At which biaxial strain in the (001) plane does the mean nearest-neighbour distance of LaTaPb2O6 (C2/m) come to 2.1179 Å, within 0.0020 Å? This is answered by PBEsol calculations carried out in VASP. Only -3, -1.5, 0, +1.5 and +3 % are supported as settings for new runs.

A first run is made at 0 %, giving 2.1279 Å. It is known that stretching a crystal usually moves its atoms apart. With the current value too high, -3 % was therefore chosen next, and 2.1081 Å was obtained. The linear estimate based on the last two runs is -1.5 %. Taking the nearest available setting, -1.5 %, yields 2.1169 Å. Since the target is reached within the tolerance, the search is complete.